This search runs through 14 cadmium-doped crystals to find a change in volume per atom of 3.1 %, allowing 0.1 %. Calculations with MACE-MPA-0+D3(BJ) in MACE are done for one crystal at a time. The table lists the distance to the site's neighbours of each candidate, taken from earlier calculations.

```
candidate      crystal structure                                                              defect  mean distance to neighbours (Å)
In2SeS                      P3m1                                          Cd-doped, cell of 32 atoms                             2.68
GaIn3Se3S                   P3m1  Cd-doped, +3% biaxial strain in the (0001) plane, cell of 32 atoms                             2.70
Cs2AgBiBr6                 Fm-3m                                          Cd-doped, cell of 40 atoms                             2.80
InAlN2                      P3m1                                          Cd-doped, cell of 36 atoms                             2.25
GaInAs2                      R3m                                          Cd-doped, cell of 28 atoms                             2.61
AlGa3In2SbAs5                 Cm                                          Cd-doped, cell of 36 atoms                             2.67
Zn2GaNO2                  Cmc2_1                                          Cd-doped, cell of 36 atoms                             2.19
BiSbTe2Se                     Cm                                          Cd-doped, cell of 30 atoms                             3.00
Ga3Te2Se                    C2/m                                          Cd-doped, cell of 36 atoms                             2.72
Al2O3                       C2/m                                          Cd-doped, cell of 40 atoms                             2.07
GaAlAs2                     P3m1                                          Cd-doped, cell of 36 atoms                             2.62
GaInTe2                    P-6m2                                          Cd-doped, cell of 32 atoms                             2.82
AlGaInP3                    P3m1                                          Cd-doped, cell of 24 atoms                             2.52
As2S3                     P2_1/c                                          Cd-doped, cell of 40 atoms                             2.57
```

Earlier results for cadmium-doped crystals show that those with a larger distance to the site's neighbours mostly have a smaller change in volume per atom. This guides the choice.

Starting with Cd-doped GaIn3Se3S, the result is −0.1 %. Since the value is too low, the search moves to a smaller distance to the site's neighbours. Cd-doped Al2O3, with 2.07 Å, gives 3.0 %. The result matches the target of 3.1 % within the tolerance. This crystal is the one looked for.